# Dependence of the c-axis Drude plasma energy of Ag (fcc) on biaxial strain in the (001) plane

For Ag (fcc), the biaxial strain in the (001) plane is sought that gives a c-axis Drude plasma energy of 9.480 eV, with a tolerance of 0.005 eV. All runs use LDA in SIESTA 5.4.2. Only the settings -1.5, -0.75, +0.75 and +1.5 % are available for the calculations.

At +0.75 % the first result is 9.440 eV. The result lies below the target. A single run cannot indicate the direction of change, so a second is made at -0.75 %, returning 9.477 eV. This meets the target of 9.480 eV within the tolerance, and the search stops here.